# The share of Au replaced by Pt at which ScAu (CsCl type) reaches a given density of states near the Fermi level

This part of the data set asks at which share of Au replaced by Pt the density of states near the Fermi level of ScAu (CsCl type) reaches 0.84 states/eV per atom, within 0.01 states/eV per atom. The answer comes from calculations with PBEsol in VASP 6.6.1. The data set contains runs for 0, 33.3, 66.7 and 100 %, and for no other settings.

A first run is made at 66.7 %. It gives 0.68 states/eV per atom. This is too low. With one run it is not yet clear which way to go, so a second run is made at 33.3 %. It gives 0.73 states/eV per atom.

Moving further in the same direction, the run at 0 % gives 0.83 states/eV per atom. The result is within the tolerance, so the search stops here.

Below, the runs described in this section are gathered in one table, kept in the order in which they were made.

| share replaced (%) | DOS within 0.4 eV of the Fermi level (states/eV per atom) |
|---|---|
| 66.7 | 0.68 |
| 33.3 | 0.73 |
| 0 | 0.83 |